Searching crystals that contain oxygen for a given volume per atom

The search covers 11 crystals that contain oxygen. Target: a volume per atom of 14.5 Å³, within 0.1 Å³. Each candidate is calculated in turn, with PBE in VASP 6.6.1. The mean atomic mass of all candidates is already at hand:

```
candidate   structure  mean atomic mass (u)
BaSrZrHfO6       C2/c                    59
Zr3TiO8          C222                    37
MgZr2O5          Cmcm                    36
BaSr2Ti3O9     P4/mmm                    40
Na2TaNbO6          C2                    42
Ba3CaNb2O9      P-3m1                    52
Ca2VCoO6       P4/mmm                    29
FeAgSeO           R3m                    65
Al3BiO6            Cm                    39
HfO2           rutile                    70
Ba2ScNbO6        Pmm2                    51
```

For crystals that contain oxygen, mean atomic mass and volume per atom tend to rise together. Earlier results show a higher mean atomic mass mostly paired with a larger volume per atom. This steers the choice.

1. The opening candidate, Al3BiO6, yields 12.1 Å³.
2. This undershoots. The search turns to FeAgSeO, whose mean atomic mass is higher at 65 u. The result is 15.2 Å³.
3. Fitting a straight line to the last two points gives a mean atomic mass of about 59 u. BaSrZrHfO6, at 59 u, is the nearest match left. It yields 14.5 Å³.

This is the crystal sought. The search ends.